**Adjusting the biaxial strain in the (001) plane to reach a target volume per atom in Co2RhRu (Cmmm)**

We look for the biaxial strain in the (001) plane at which Co2RhRu (Cmmm) has a volume per atom of 12.031 Å³. A result within 0.020 Å³ of this counts as a match. All runs use PBEsol in GPAW 26.7.0. Only the following settings are open to us for calculations: -0.8, 0, +0.8 and +1.6 %. Any answer must come from one of these.

We begin at 0 %. This first run gives 11.894 Å³.

The value so far is too low. We know that stretching a crystal usually gives it more volume, so the next setting should lie on the side this points to. We try +1.6 %, which gives 12.161 Å³.

A straight line through the last two runs reaches the target at about +0.82 %. The nearest setting available is +0.8 %, and it gives 12.025 Å³.

That result lies within the tolerance, and we can stop here. The search took three runs.